## Tuning the mean nearest-neighbour distance of W2Mo5N7 (P-6m2) by biaxial strain in the (0001) plane

Which biaxial strain in the (0001) plane gives W2Mo5N7 (P-6m2) a mean nearest-neighbour distance of 2.183 Å within 0.001 Å? Calculations with PBEsol in VASP 6.6.1 answer this. Runs are restricted to 0, +1, +2 and +3 %, with no intermediate settings possible.

We start at 0 % and obtain 2.162 Å.

Because stretching a crystal usually moves its atoms apart, a value that is too low points to +1 % as the next setting. That run gives 2.168 Å.

The last two runs, joined by a straight line, point to about +3.5 %. At +3 %, the nearest setting available, the result is 2.183 Å.

The tolerance is met, and the search concludes.